# Screening of films with (110) faces for a target ionisation energy

This record covers a search among 8 films with (110) faces for an ionisation energy of 5.112 eV within 0.100 eV. The ionisation energy of each candidate was calculated individually, using r2SCAN in VASP. From earlier calculations, the band gap was available for every candidate:

```
candidate	crystal structure	film	band gap (eV)
Al2InN3(110)	Cmc2_1	4.9 Å	1.3
TaAlO4(110)	I4_1md	4.6 Å	4.4
TlCuSe2(110)	I-42d	4.1 Å	0.4
V2Zn2O7(110)	C2/m	10.1 Å	2.7
SiO2(110)	C222_1	13.1 Å	2.6
NbVO4(110)	I4_1md	4.7 Å	0.8
NbN(110)	I4_1md	5.1 Å	0.3
GaCuS2(110)	I-42d	7.5 Å	1.8
```

Earlier results for films with (110) faces showed that those with a larger band gap mostly had a higher ionisation energy. This trend was used to choose the next candidate.

The first candidate was TaAlO4(110), with an ionisation energy of 8.325 eV. The value was above the target. GaCuS2(110) followed, with a smaller band gap of 1.8 eV, and yielded 5.471 eV. Drawing a straight line through the last two points gave a band gap of about 1.5 eV. Al2InN3(110), with 1.3 eV, was nearest among those left and yielded 5.106 eV. This crystal fulfilled the target, 5.112 eV, and the search ended after three runs.